## Among crystals that contain nickel, a crystal with the wanted elastic constant C12

Which of these 11 crystals that contain nickel has an elastic constant C12 of 248 GPa, to within 6 GPa? We work through them one at a time with LDA in VASP. From earlier calculations we already know the formation energy of every candidate. Here they are:

```
candidate	formation energy (eV/atom)
Mn2FeNi (P4/mmm)	-0.0283
TiNiWMo (F-43m)	-0.0647
Ti3NiSi8 (Pm-3m)	-0.1906
MnZn2Ni (P4/mmm)	-0.0352
NbNiWMo (F-43m)	0.1249
NiMo3 (Pm-3n)	0.0157
Ni2PdSn (Heusler)	-0.2789
NiW2 (fluorite)	0.7830
Co2NiGe2 (P3m1)	-0.2692
Fe3Co2Ni (P4/mmm)	0.0748
NiSi2 (fluorite)	-0.4594
```

Earlier results for crystals that contain nickel show that those with a higher formation energy mostly have a higher elastic constant C12. We use this to guide the choice among the candidates.

1. We begin with NiMo3 and obtain 163 GPa.
2. That is too low, so next we take a crystal with a higher formation energy: NbNiWMo, whose formation energy is 0.1249 eV/atom. It gives 255 GPa.
3. The linear estimate says a formation energy of about 0.1166 eV/atom. We pick Fe3Co2Ni, whose formation energy of 0.0748 eV/atom is the closest available, and obtain 248 GPa.

That is within the tolerance, so this is the crystal we were looking for.